Runs with rev-vdW-DF2 in VASP are made on 11 crystals of three elements, one candidate at a time, to find one with a formation energy of -1.035 eV/atom to within 0.040 eV/atom. The mean nearest-neighbour distance of each candidate is known from earlier calculations:

| candidate | structure | mean nearest-neighbour distance (Å) |
|---|---|---|
| Mo3SnSe8 | Pmm2 | 2.5665 |
| AlSiS | R-3m | 2.3399 |
| W4Se5S3 | Cm | 2.4686 |
| CdCoO2 | P4/mmm | 2.0388 |
| WSbS3 | P3m1 | 2.4367 |
| Sb4Te5Se | C2/m | 3.0300 |
| SiGe5Sn4 | Imm2 | 2.5951 |
| Ti2CuMo | P4/mmm | 2.6843 |
| NbW3S8 | P-6m2 | 2.4304 |
| ScB7N8 | Amm2 | 1.4819 |
| InB5N6 | P-62m | 1.5205 |

Among crystals of three elements, a larger mean nearest-neighbour distance has mostly gone with a higher formation energy in earlier results. The search uses this as a guide.

1. Starting with AlSiS: -0.673 eV/atom.
2. Since that is too high, CdCoO2 is run next for its smaller mean nearest-neighbour distance (2.0388 Å). It gives -0.901 eV/atom.
3. That is too high, so a crystal with a smaller mean nearest-neighbour distance is next: InB5N6, whose mean nearest-neighbour distance is 1.5205 Å. It gives -0.775 eV/atom.
4. With InB5N6 the value moved away from the target rather than towards it, which shows that mean nearest-neighbour distance is not the whole story. The search continues. As the result is above the target, the next candidate should have a smaller mean nearest-neighbour distance. ScB7N8, at 1.4819 Å, comes out at -1.042 eV/atom.

This crystal is the one sought, and the search ends.